The task is to find the biaxial strain in the (001) plane at which HfTiCN (P4/mmm) has a mean nearest-neighbour distance of 2.2026 Å, within 0.0010 Å. The calculations are carried out with PBE in SIESTA. The set of available settings is limited to -1, 0, +1 and +2 %.

At 0 %, the first calculation gives 2.2109 Å. That value is too high, but a single run does not show in which direction to move. A second run at +1 % gives 2.2031 Å. The target of 2.2026 Å is met within the tolerance, and the search ends here.